At which share of Ga replaced by In does the elastic constant C44 of AlGa3O6 (R3) reach 77 GPa, within 1 GPa? This was determined with PBEsol calculations in the unnamed code. Runs are restricted to 0, 33.3, 66.7 and 100 %.

At 100 %, the initial value is 72 GPa.

Here the opening run sat at a limit of the range and came out too low. The search therefore turns to the remaining side, where 66.7 % gives 77 GPa. At 66.7 %, the value of 77 GPa agrees with 77 GPa within the tolerance.